## Which of the crystals of three elements reaches the wanted transverse speed of sound

Among 12 crystals of three elements, which has a transverse speed of sound of 1.85 km/s, within 0.10 km/s? To find out, we calculated the transverse speed of sound of one candidate at a time with PBEsol in the unnamed plane-wave code.

From earlier calculations, the volume per atom of each candidate is known. We list these values here.

```
candidate  structure  volume per atom (Å³)
Ca2Ge3O8        C2/m                11.647
Ti2VC3          Immm                 9.464
WPbS4         I4_1/a                24.511
Ti2Al5Ru      P4/mmm                15.110
VMoC           I-4m2                11.600
TaAlO4      I4_1/amd                10.572
Zn6Se5S           R3                21.811
Ti2MoN3       I4/mmm                 9.482
Zn3TeS2         P3m1                21.965
InCuTe2        I-42d                29.560
TaMoN           P3m1                12.654
PtRhMo2         P4mm                14.771
```

Among crystals of three elements, a larger volume per atom mostly goes with a lower transverse speed of sound, according to earlier results. This guides which candidate to try next.

A first calculation for Ti2VC3 gives 6.27 km/s.

Since the result is too high, we moved to a larger volume per atom and calculated InCuTe2 (29.560 Å³), obtaining 1.85 km/s.

With this result, the crystal is identified after two runs.